### Selecting from crystals with the wurtzite structure by minimum optical phonon frequency

Which of 11 crystals with the wurtzite structure has a minimum optical phonon frequency within 3 cm⁻¹ of 30 cm⁻¹? Candidates are calculated one by one with CHGNet 0.3.0 in the chgnet package. Each candidate's mean atomic mass is known beforehand and is given in the table below.

```json
[
  {"candidate": "CuH", "mean atomic mass (u)": 32.3},
  {"candidate": "LiBr", "mean atomic mass (u)": 43.4},
  {"candidate": "CdTe", "mean atomic mass (u)": 120.0},
  {"candidate": "LiI", "mean atomic mass (u)": 66.9},
  {"candidate": "GaP", "mean atomic mass (u)": 50.3},
  {"candidate": "HgSe", "mean atomic mass (u)": 139.8},
  {"candidate": "HgS", "mean atomic mass (u)": 116.3},
  {"candidate": "CdS", "mean atomic mass (u)": 72.2},
  {"candidate": "ZnO", "mean atomic mass (u)": 40.7},
  {"candidate": "SiC", "mean atomic mass (u)": 20.0},
  {"candidate": "LiCl", "mean atomic mass (u)": 21.2}
]
```

The candidates are crystals with the wurtzite structure. For such crystals with the wurtzite structure, earlier results link a higher mean atomic mass with a lower minimum optical phonon frequency in most cases. The choice relies on this link.

For the first candidate, LiCl, the minimum optical phonon frequency comes out as 58 cm⁻¹. The value exceeds the target, so the search moves to a higher mean atomic mass. LiBr, at 43.4 u, gives 30 cm⁻¹. The result matches the target of 30 cm⁻¹ within the tolerance, so this crystal is the one sought.